Which of 15 crystals of space group Cmmm reaches a mean nearest-neighbour distance of 2.5362 Å, within 0.0400 Å? We answer this with MACE-MPA-0 in MACE 0.3.16, calculating one candidate at a time. The following table gives the known mean atomic mass for all candidates.

```json
[
  {"candidate": "Sr4BiSb", "mean atomic mass (u)": 113.5},
  {"candidate": "LuSc2Al3O9", "mean atomic mass (u)": 32.7},
  {"candidate": "Nb2AlGa5", "mean atomic mass (u)": 70.2},
  {"candidate": "Al6CoNiRu4", "mean atomic mass (u)": 57.0},
  {"candidate": "Hf3TiN4", "mean atomic mass (u)": 79.9},
  {"candidate": "HfMo", "mean atomic mass (u)": 137.2},
  {"candidate": "Mn3Ni4Pd", "mean atomic mass (u)": 63.3},
  {"candidate": "TiSiO4", "mean atomic mass (u)": 23.3},
  {"candidate": "Ru3WO8", "mean atomic mass (u)": 51.3},
  {"candidate": "NbBiO4", "mean atomic mass (u)": 61.0},
  {"candidate": "PtIr", "mean atomic mass (u)": 193.7},
  {"candidate": "AlWS4", "mean atomic mass (u)": 56.5},
  {"candidate": "Ti3SiO8", "mean atomic mass (u)": 25.0},
  {"candidate": "MnNi5Pt2", "mean atomic mass (u)": 92.3},
  {"candidate": "HgPt3O6", "mean atomic mass (u)": 88.2}
]
```

Earlier results for crystals of space group Cmmm show that those with a higher mean atomic mass mostly have a larger mean nearest-neighbour distance. This guides the choice among the candidates.

1. The search begins with Sr4BiSb, which gives 3.4427 Å.
2. That is too high, so the next candidate has a lower mean atomic mass: TiSiO4, at 23.3 u. It gives 1.8300 Å.
3. A linear estimate from the last two results places the target near a mean atomic mass of 62.8 u. The closest remaining candidate is Mn3Ni4Pd, at 63.3 u, which yields 2.5616 Å.

That matches the target of 2.5362 Å within the tolerance, and the search ends after three runs.